For SiP2O7 (P6_3/m), the biaxial strain in the (0001) plane is sought at which a strain normal to the plane of -0.55 % is obtained, with a tolerance of 0.05 %. All runs were carried out with revTPSS in VASP. The settings accessible to the calculations are restricted to -2, -1, +1 and +2 %.

A first run at +1 % gives -0.27 %.

The last value was found to be too high. This points to the side of +2 %, because a crystal that is stretched in a plane usually gets thinner across it, and a value of -0.52 % was obtained with that setting. The target value, -0.55 %, is thus reached within the tolerance, and the search was stopped.